### Finding the biaxial strain in the (100) plane that gives Sn2TeSe (P4/mmm) a chosen volume per atom

Our task is to find the biaxial strain in the (100) plane for which the volume per atom of Sn2TeSe (P4/mmm) comes to 30.8 Å³, allowing a deviation of 0.1 Å³. The calculations are done with r2SCAN in VASP. The available settings are 0, +0.75, +1.5 and +2.25 %. Any answer therefore has to be one of these values.

The first run, at 0 %, gives 29.9 Å³. The result so far is too low. Since stretching a crystal usually gives it more volume, the next setting should lie on the side that corrects this, so we ran +1.5 %, which gave 30.5 Å³. From a linear estimate based on the last two runs, about +2.25 % should reach the target. The closest setting available is +2.25 %, giving 30.8 Å³. This meets the target within the tolerance, and the search stops here. All together, three runs were made.